Among 8 crystals of space group R-3, the aim is a minimum direct gap of 5.49 eV within 0.30 eV. Candidates are calculated one after another with G0W0@PBEsol in VASP 6.6.1. The crystal structures were relaxed with PBEsol before these calculations.

Below, each candidate appears with its known mean atomic mass.

```
candidate  mean atomic mass (u)
SiGe3O8                    31.2
LiPF6                      19.0
Al2O3                      20.4
LiAsF6                     24.5
LaZn2SbO6                  48.7
LaCd2SbO6                  58.1
MgGeO3                     29.0
Ba2LaSbO6                  63.1
```

In earlier results for crystals of space group R-3, those with a higher mean atomic mass were mostly the ones with a smaller minimum direct gap. This is used to pick the next candidate.

First comes SiGe3O8, whose minimum direct gap comes out as 3.38 eV.

For Al2O3, chosen for its lower mean atomic mass of 20.4 u after a result that was too low, the calculation gives 8.51 eV.

According to a straight line through the last two results, the target corresponds to a mean atomic mass near 26.8 u. MgGeO3, whose mean atomic mass of 29.0 u is closest among those left, yields 6.37 eV.

Search outcome: the results so far and the rule guiding the search indicate that the wanted crystal should have a mean atomic mass between 29.0 u and 31.2 u. None of the untried candidates falls in that range. The closest value found was that of MgGeO3, at 6.37 eV, after three runs.